### Screening crystals that contain gallium for a target elastic constant C12

Which of these 11 crystals that contain gallium has an elastic constant C12 of 55.5 GPa, within 4.0 GPa? The elastic constant C12 is calculated with MACE-MPA-0 in MACE, one candidate at a time. The formation energy of each candidate comes from earlier calculations and is collected in the following table.

```
candidate   structure  formation energy (eV/atom)
Al5Ga2BN8        P3m1                      -1.058
TbZn2Ga       Heusler                      -0.295
Al2GaCo3       P4/mmm                      -0.501
GaIn6As7           R3                      -0.255
AlGaTlP3         P3m1                      -0.250
Ga7As3P4          R3m                      -0.390
ScGa2BiO6          R3                      -2.192
VGaP            P-62m                      -0.278
Al3GaS6            R3                      -0.873
Al3GaSe6           R3                      -0.671
GaAgHg2Te4      I-42m                      -0.254
```

In earlier results for crystals that contain gallium, the ones with a higher formation energy mostly had a lower elastic constant C12. This serves as a guide for the search.

Starting with Al2GaCo3, the calculation gives 137.2 GPa. That is too high, so the next candidate has a higher formation energy: AlGaTlP3, with -0.250 eV/atom. It gives 54.5 GPa. The result falls within the tolerance, so this crystal is the answer and no more candidates need checking.